# Finding the right biaxial strain in the (0001) plane for a chosen density in ScInN2 (R-3m)

At which biaxial strain in the (0001) plane does the density of ScInN2 (R-3m) reach 6.664 g/cm³, to within 0.020 g/cm³? Calculations with PBEsol in VASP can answer that. The calculations can only be run at a fixed set of settings: -2.4, -1.2, 0, +1.2 and +2.4 %.

A first calculation is made at 0 %. It returns 6.561 g/cm³.

It is well established that stretching a crystal usually lowers its density. Given that the current value is too low, -2.4 % is the natural next choice, and it yields 6.794 g/cm³.

The last two points, joined by a straight line, suggest about -1.1 %. Taking the nearest setting, -1.2 %, the result is 6.676 g/cm³.

That is within the tolerance, so the search ends after three runs.